Which of 12 crystals that contain molybdenum has a Fermi velocity of 5.97 ×10⁵ m/s, to within 0.10 ×10⁵ m/s? We calculate the Fermi velocity with SCAN in VASP, one candidate at a time.

We already have the mean nearest-neighbour distance for each candidate from previous calculations:

| candidate | mean nearest-neighbour distance (Å) |
|---|---|
| WMo2 (CdI2 type) | 2.7201 |
| TiMoCN (R3m) | 2.1193 |
| WMo (Cmme) | 2.7151 |
| ZrMoSi2 (Pmm2) | 2.6341 |
| Ru2WMo (P4/mmm) | 2.7108 |
| TaMoN2 (P-6m2) | 2.1995 |
| TiMoSi2 (P-6m2) | 2.5683 |
| NbMo (Cmmm) | 2.7737 |
| TiMoSi2 (Pmm2) | 2.6014 |
| MoN (WC type) | 2.1780 |
| HfMoSi2 (Pmm2) | 2.6374 |
| TaMoN2 (Imm2) | 2.1769 |

Earlier results for crystals that contain molybdenum show that those with a larger mean nearest-neighbour distance mostly have a higher Fermi velocity. This guides the choice of the next candidate.

For the first candidate, TaMoN2 (Imm2), the calculation gives 5.13 ×10⁵ m/s. Too low. The next candidate, TaMoN2 (P-6m2), has a larger mean nearest-neighbour distance (2.1995 Å) and gives 4.83 ×10⁵ m/s. Contrary to the rule of thumb, TaMoN2 (P-6m2) takes us further from the target. The mean nearest-neighbour distance is clearly not the only factor, and the search goes on. To bring the value up, we pick TiMoSi2 (P-6m2), whose mean nearest-neighbour distance of 2.5683 Å is larger. This yields 4.30 ×10⁵ m/s. The result for TiMoSi2 (P-6m2) runs against the guide and away from the target, which shows that the mean nearest-neighbour distance alone does not settle the matter. The search continues. To bring the value up, we pick NbMo, whose mean nearest-neighbour distance of 2.7737 Å is larger. This yields 7.80 ×10⁵ m/s. A straight line through the last two results puts the target at a mean nearest-neighbour distance of about 2.6663 Å. Of the candidates left, HfMoSi2 comes nearest (2.6374 Å), and it gives 5.96 ×10⁵ m/s. This result is within the tolerance of the target value, so the search stops, having needed five runs.